The task is to find the biaxial strain in the (100) plane at which SrAl4 (I4/mmm) has a volume per atom of 21.741 Å³, within 0.030 Å³. Calculations with PBEsol in VASP provide the answer. You can run the calculation only at -0.8, 0, +0.8 and +1.6 %.

The first run, at +0.8 %, gives 21.983 Å³. So far the result is too high. We know that stretching a crystal usually gives it more volume. This tells us which side to search, and the next run uses 0 %, which gives 21.801 Å³.

The result approaches the target without reaching it, so -0.8 % comes next and gives 21.637 Å³. The target of 21.741 Å³ lies between the results for -0.8 % and 0 %, which are neighbours among the available settings. Neither result falls within the tolerance, so the search ends without a match. The closest is 0 % with 21.801 Å³, and linear interpolation puts the target at about -0.29 %.